The task is to find a crystal with a density of 2.16 g/cm³, within 0.40 g/cm³, among 13 crystals of two elements. The density of each candidate is computed separately with LDA in VASP 6.6.1.

For all candidates, the mean atomic mass is available beforehand:

```
candidate    structure  mean atomic mass (u)
GaTl         rock salt                137.05
PbO               Pbcm                111.60
ZnPd3       Cu3Au type                 96.16
BaSi              Cmcm                 82.71
TaBi         rock salt                194.96
LiF             P4/mmm                 12.97
HfV2       cubic Laves                 93.46
NbTe       zinc blende                110.25
SrTl         CsCl type                146.00
Si16O               P1                 27.37
Cu3Au       Cu3Au type                 96.90
TiAu           WC type                122.42
AlFe3            Fm-3m                 48.63
```

For crystals of two elements, earlier results indicate that the density is mostly higher where the mean atomic mass is higher. The choice of candidates follows this trend.

The first candidate is SrTl. Its density comes out as 7.84 g/cm³. The result exceeds the target. We therefore choose BaSi, whose mean atomic mass is lower (82.71 u), and obtain 4.66 g/cm³. From the last two results, a linear estimate gives a mean atomic mass of roughly 32.95 u. Among the candidates left, Si16O is nearest with 27.37 u. The result is 2.41 g/cm³. The result meets the target of 2.16 g/cm³, so this is the crystal that was looked for.